# Search over biaxial strain in the (0001) plane for a given volume per atom of CuCl (wurtzite)

The aim is to find the biaxial strain in the (0001) plane at which the volume per atom of CuCl (wurtzite) reaches 20.50 Å³, to within 0.02 Å³. This is answered with PW91 calculations in SIESTA. The available runs are restricted to -1, -0.5, 0, +0.5 and +1 %.

The search begins at +1 %, where the value is 20.59 Å³.

The value so far is too high. Since stretching a crystal usually gives it more volume, the next setting lies on the side this indicates, and 0 % gives 20.40 Å³.

The last two points, joined by a straight line, meet the target at around +0.53 %. Taking the nearest available setting, +0.5 %, the result is 20.49 Å³.

The target is reached to within tolerance, and the search ends.

The following table sets out all of the runs above, in the order in which they were performed.

| strain (%) | volume per atom (Å³) |
|---|---|
| 1 | 20.59 |
| 0 | 20.40 |
| 0.5 | 20.49 |